The aim is to find the thickness of a film with (110) faces at which Ca4ZnO5 (I4/m) has a band gap of 1.73 eV, to within 0.03 eV. Each run uses PBE in Quantum ESPRESSO. No setting other than 5.3, 10.6, 15.9 and 21.1 Å is available for a run.

The first run, at 10.6 Å, gives 2.23 eV. A second point is needed, as the first is too high and says nothing about the trend. At 15.9 Å the value is 2.26 eV.

The last step went the wrong way. The next run is therefore at 5.3 Å, on the other side, and gives 1.74 eV. The search ends here, after three runs. The result is within the tolerance.

All runs are collected in the following table, in chronological order.

```
thickness (Å)  band gap (eV)
10.6                    2.23
15.9                    2.26
5.3                     1.74
```